Calculations with Stillinger-Weber in LAMMPS were used to establish at which biaxial strain in the (0001) plane the density of ZnHgSeS (P3m1) comes to 6.59 g/cm³, with a tolerance of 0.01 g/cm³. Calculations are available only at -0.8, 0, +0.8 and +1.6 %.

The first run, at -0.8 %, gave 6.61 g/cm³.

Because stretching a crystal usually lowers its density, a result that is too high indicates on which side the next setting lies. +0.8 % was therefore run, giving 6.49 g/cm³.

Since the target is bracketed by the runs at -0.8 % and +0.8 %, the next run was placed at 0 %, giving 6.55 g/cm³.

It was found that 6.59 g/cm³ falls between the results for -0.8 % and 0 %, which are neighbouring settings, while neither result is within the tolerance. The search was therefore ended without a match. -0.8 % is the closest, at 6.61 g/cm³. A linear estimate places the target at about -0.53 %.

A complete list of the runs, in the order in which they were performed, is given in the table below.

```
strain (%)  density (g/cm³)
-0.8                   6.61
0.8                    6.49
0                      6.55
```